Calculations with PBE in VASP were used to find the pressure that brings the density of TiMoN2 (R-3m) to 7.38 g/cm³ within 0.01 g/cm³. Within this data set, the setting takes the values 0, 3, 6 and 12 GPa only.

A first run was made at 0 GPa. It gives 7.24 g/cm³. Because pressure raises the density and the present value is too low, setting 3 GPa was taken next. It gave 7.31 g/cm³. The last two results, connected by a straight line, meet the target at about 6.0 GPa. At 6 GPa, the closest available setting, the result is 7.38 g/cm³. This is within the tolerance, and the search ends after three runs.

The complete set of runs, in the order performed, is given in the following table.

\begin{tabular}{lr}
\hline
pressure (GPa) & density (g/cm³) \\
\hline
0 & 7.24 \\
3 & 7.31 \\
6 & 7.38 \\
\hline
\end{tabular}